This section describes how I searched 15 films with (001) faces that contain nickel for a maximum atomic spin moment of 2.944 μB (within 0.090 μB), computing the maximum atomic spin moment for each candidate in turn with PBE in SIESTA. For reference, the candidates and their density of states near the Fermi level, known from earlier calculations, are:

| candidate | crystal structure | film | DOS within 0.2 eV of the Fermi level (states/eV per atom) |
|---|---|---|---|
| Co2Ni2Cu(001) | – | 12 Å, Co at the surface | 1.155 |
| Mn2Fe5Ni7(001) | – | 9 Å, Mn at the surface | 1.002 |
| FeCoNi(001) | P2/m | 18.4 Å | 0.835 |
| Fe5Ni7Ru2(001) | – | 9 Å, Ru at the surface | 1.224 |
| CoNi2CuIr(001) | – | 12 Å, Ir at the surface | 1.313 |
| Ni(001) | fcc | 19.3 Å | 1.712 |
| Fe2NiPt3(001) | P2/m | 13.2 Å | 1.017 |
| CoNi2CuPt(001) | – | 12 Å, Pt at the surface | 1.330 |
| Fe5Ni7Cu2(001) | – | 9 Å, Cu at the surface | 1.005 |
| Fe2NiO3(001) | I4/mmm | 6.5 Å | 0.869 |
| CoNiH2(001) | – | 7 Å, Co at the surface | 0.910 |
| FeNi(001) | P2/m | 6.2 Å | 0.905 |
| CoNi2CuRu(001) | – | 12 Å, Ru at the surface | 1.303 |
| MnNi2Ge2(001) | Cmcm | 9.9 Å | 0.614 |
| FeNi2(001) | I4/mmm | 21.2 Å | 0.851 |

I picked the next candidate using a trend seen in earlier results for films with (001) faces that contain nickel, where those with a higher density of states near the Fermi level mostly have a smaller maximum atomic spin moment.

1. Starting with FeNi2(001), I obtain 2.732 μB.
2. To raise the result, I turned to FeCoNi(001), which has a lower density of states near the Fermi level of 0.835 states/eV per atom. Its result is 2.897 μB.

With this result, the crystal meets the target value 2.944 μB, and no further candidates were needed.